At which pressure does SiSnPbC (P3m1) reach a density of 7.025 g/cm³, within 0.030 g/cm³? We answer that by running rev-vdW-DF2 calculations in CP2K 2026.2. We can only run it at 0, 1.5, 3 and 4.5 GPa, so those are the settings to pick from.

At 0 GPa, the result is 6.808 g/cm³. We know that pressure raises the density. With the current value too low, the sensible next step is 1.5 GPa, and that gives 7.006 g/cm³. This result meets the target within the tolerance, and with two runs made, we're finished.